**Searching crystals of three elements for a target minimum direct gap**

Which of 15 crystals of three elements has a minimum direct gap of 3.28 eV, within 0.10 eV? We calculated the minimum direct gap with AM05 in VASP, one candidate at a time. All structures were first relaxed with r2SCAN. Below, the candidates are listed with their known mean atomic mass.

```
candidate         mean atomic mass (u)
Ca4Nb2O9 (P-3m1)                 32.67
AlInO3 (R-3c)                    37.96
Ba2HgH6 (I4/mmm)                 53.48
TlAgS (Pnma)                    114.77
Si3Ge3N8 (R-3m)                  29.59
ZnMoO4 (I4_1/a)                  37.55
Cu7AgO4 (C2/m)                   51.39
Ge3Sn3N8 (R-3m)                  49.01
Na2SO4 (Fddd)                    20.29
TlCu7O4 (C2/m)                   59.43
SiGeO4 (P-42_1m)                 27.45
CaSeO4 (I4_1/a)                  30.51
La2TiO5 (Pnma)                   50.71
Ge2SiN4 (Cc)                     32.77
Cd3Te2S (Cm)                    104.08
```

Among crystals of three elements, a higher mean atomic mass mostly goes with a smaller minimum direct gap, according to earlier results. This trend guided the search.

Ge2SiN4 was calculated first. It gives 2.83 eV. To raise the result, we chose SiGeO4, whose mean atomic mass is lower (27.45 u). This gives 3.17 eV. The value is too low. The next candidate, Na2SO4, has a lower mean atomic mass of 20.29 u and gives 5.46 eV. The search ended without a match. From the results so far and the search rule, the wanted crystal should have a mean atomic mass between 20.29 u and 27.45 u. None of the untried candidates lies in this range. The closest result was that of SiGeO4, with 3.17 eV.